The density of In2O3 (Pbcn) is to be brought to 7.42 g/cm³, with a tolerance of 0.01 g/cm³, by varying the strain along [001] under uniaxial stress. All values are obtained from CHGNet 0.3.0+D3(BJ) calculations in the chgnet package. Only a limited set of settings is available for the calculations, namely -3.6, -2.4, -1.2 and 0 %.

A first run is made at -2.4 %, and a value of 7.39 g/cm³ is obtained.

The next setting is fixed by the observation that stretching a crystal usually lowers its density. As the present value is too low, the run is made at -3.6 %. It gives 7.42 g/cm³. Since this lies within the tolerance, no further run is needed.